# How I picked one of the crystals of four elements for its effective electron mass

The question is which of 13 crystals of four elements has an effective electron mass of 0.220 mₑ, within 0.030 mₑ. I calculated the effective electron mass one candidate at a time with optB88-vdW in SIESTA 5.4.2. For the structures I used PBEsol relaxations done in advance, with a different method from the one used here.

The table below lists the band gap of every candidate, as known from earlier calculations.

| candidate | structure | band gap (eV) |
|---|---|---|
| Mg2AlIn3O8 | R-3m | 2.213 |
| AlGa4As4P | R3m | 0.871 |
| ZrSn2PbO6 | Fm-3m | 1.862 |
| LiIn2CuTe4 | I-4 | 0.734 |
| ZrHf2Si3N8 | P1 | 2.659 |
| YScHf2O7 | C2 | 4.579 |
| CaSn3Pb2O9 | P4mm | 1.021 |
| BaSrZr2O6 | Amm2 | 3.257 |
| ScTaPb2O6 | Pmm2 | 2.566 |
| Zr2HfSnO8 | I-42m | 3.715 |
| CsLiTa2O6 | Fm-3m | 2.042 |
| Sr2ZrPbO6 | Fm-3m | 2.627 |
| ZrHf2Pb3O9 | P4mm | 2.244 |

Earlier results for crystals of four elements suggest that the effective electron mass is mostly larger when the band gap is larger. That guided my choice. First I calculated BaSrZr2O6 and got 0.589 mₑ. Since the value is too high, the next choice is CsLiTa2O6, whose band gap is smaller at 2.042 eV. The result is 0.398 mₑ. A linear estimate from the last two results gives a band gap of roughly 0.910 eV, so I went with AlGa4As4P (0.871 eV), the closest left, and got 0.060 mₑ. Linearly, the last two results point to a band gap of about 1.425 eV. The nearest remaining crystal is CaSn3Pb2O9 with 1.021 eV. It comes out at 0.233 mₑ. This crystal is the one I was searching for.